At what biaxial strain in the (110) plane does the in-plane stress of SrF2 (fluorite) reach 1.95 GPa, to within 0.20 GPa? We answer this with PBEsol calculations in Quantum ESPRESSO 7.5. Since calculations could be done at -1.6, -0.8, +0.8 and +1.6 % only, the question must be answered among these values.

At +0.8 %, the starting point, the result is 0.99 GPa. Because more stretching needs more tensile stress and the current value is too low, the search moves to +1.6 %. The result there is 1.91 GPa. This lies within the tolerance, so 1.95 GPa counts as reached after two runs in total.